We want to find the strain along [100] under uniaxial stress at which Ba2ZrTiO6 (Amm2) has a volume per atom of 14.514 Å³, within 0.005 Å³. The runs are done with PBE in VASP 6.6.1. Keep in mind that calculations are available only at -1, -0.5, 0, +0.5 and +1 %, so the answer has to be one of these settings.

At 0 %, the first calculation yields 14.486 Å³. So far the result is too low. Recall that stretching a crystal usually gives it more volume. Following that, we try +0.5 % next and obtain 14.512 Å³. The result lies within the tolerance, and we are done.